The task is to find out at which biaxial strain in the (100) plane the band gap of AlGa3O6 (Cm) equals 2.631 eV, within 0.007 eV, using calculations with PBE in VASP 6.6.1. We can only run the calculations at the following settings: -2.4, -1.6, -0.8 and 0 %. Values in between are not available.

The calculation at 0 % comes first and gives 2.484 eV.

Here is what we know so far: the first run used the end of the range, and its value is too low. The remaining settings all lie on one side of it. Trying -1.6 % next, we get 2.602 eV.

The last step went the right way but not far enough, so we go further, to -2.4 %. This gives 2.627 eV.

This falls within the tolerance, so the search is finished.